### Finding the strain along [100] under uniaxial stress at which LiNbSO (Pmm2) reaches a target Fermi velocity

We determine at what strain along [100] under uniaxial stress the Fermi velocity of LiNbSO (Pmm2) comes to 2.95 ×10⁵ m/s within a tolerance of 0.01 ×10⁵ m/s. The calculations are carried out with r2SCAN in VASP. The structures used here were not relaxed in the present calculations but had previously been relaxed with PBE. Within the present set of calculations, the setting can take only the values -2.4, -1.6, -0.8 and 0 %, and values in between are not accessible.

The search opens with a run at -2.4 %, which gives 2.88 ×10⁵ m/s. The extreme setting used in the first run produced a value that was too low, which leaves only one side of the range open. The run with -1.6 % follows and gives 2.92 ×10⁵ m/s. Drawing a straight line through the two most recent results, we estimate that the target is reached near -1.00 %. We therefore run at -0.8 %, the closest available setting, and obtain 2.95 ×10⁵ m/s. The search thus ends at -0.8 %, where the value of 2.95 ×10⁵ m/s agrees with the target within the tolerance. It took three runs.

The following table gives every run of the procedure in the sequence in which it was performed.

| strain (%) | mean Fermi velocity (×10⁵ m/s) |
|---|---|
| -2.4 | 2.88 |
| -1.6 | 2.92 |
| -0.8 | 2.95 |